This report tracks a search for the biaxial strain in the (0001) plane that brings the strain normal to the plane of CoPdSe2 (R-3m) to 1.5 % within 0.1 %, using PBEsol in SIESTA 5.4.2. Runs are possible only at -2.4, -1.2, +1.2 and +2.4 %.

Run 1 at −1.2 % gives 0.7 %. The value so far is too low. Since a crystal that is stretched in a plane usually gets thinner across it, the next run used −2.4 %, which gave 1.5 %. This meets the target: −2.4 %, with 1.5 %, after two runs.